**Searching among crystals of space group P6mm for a wanted density**

The task is to find, among 11 crystals of space group P6mm, one whose density is 5.4 g/cm³, within 0.2 g/cm³. Candidates are calculated one after another with PBE in VASP 6.6.1.

The mean atomic mass of each candidate is already known and listed below:

| candidate | mean atomic mass (u) |
|---|---|
| Rb2ZrH4 | 38.03 |
| TiIn2Te3 | 110.05 |
| BeH2 | 3.68 |
| HfGa2As2 | 93.56 |
| NaHf3NbBi3 | 159.79 |
| ZnCd3SO | 75.11 |
| La2Zr3O | 94.58 |
| Ti5C | 41.89 |
| Ho2BN3 | 63.78 |
| ZrTi2B3 | 36.56 |
| NdTl2P3 | 107.65 |

We choose candidates with one rule in mind: in earlier results for crystals of space group P6mm, those with a higher mean atomic mass mostly had a higher density. The calculation for Ti5C, our first candidate, gives a density of 3.9 g/cm³. That's too low, so next is a crystal with a higher mean atomic mass: ZnCd3SO, at 75.11 u. It gives 3.7 g/cm³. Contrary to the rule of thumb, ZnCd3SO takes us further from the target. The mean atomic mass is clearly not the only factor, and we continue. Because the result is too low, TiIn2Te3 is calculated next. Its mean atomic mass of 110.05 u is higher, and it yields 5.3 g/cm³. The value is within the tolerance, so the search ends with this crystal after three runs.